**Finding the biaxial strain in the (100) plane that gives Al2Cu2TeS3 (C2) the wanted minimum direct gap**

This entry tracks the search for the biaxial strain in the (100) plane that brings the minimum direct gap of Al2Cu2TeS3 (C2) to 1.09 eV, within 0.01 eV, using LDA+SOC calculations in GPAW. All geometries were relaxed with r2SCAN first, and the values here were calculated on those. We only have calculations at 0, +0.75, +1.5 and +2.25 %, so those are the settings to choose from.

The search begins at 0 %, with a result of 1.13 eV. An extreme setting was tried first. The value there is too high. Only one direction is left open. Setting +1.5 % is run next. It yields 1.07 eV. Drawing a straight line through the last two results puts the target near +1.00 %. The nearest setting we can use is +0.75 %, with a result of 1.10 eV. That counts as a match for the target, and the search ends here after three runs.

The table below lists every run from the text above, from first to last.

| strain (%) | minimum direct gap (eV) |
|---|---|
| 0 | 1.13 |
| 1.5 | 1.07 |
| 0.75 | 1.10 |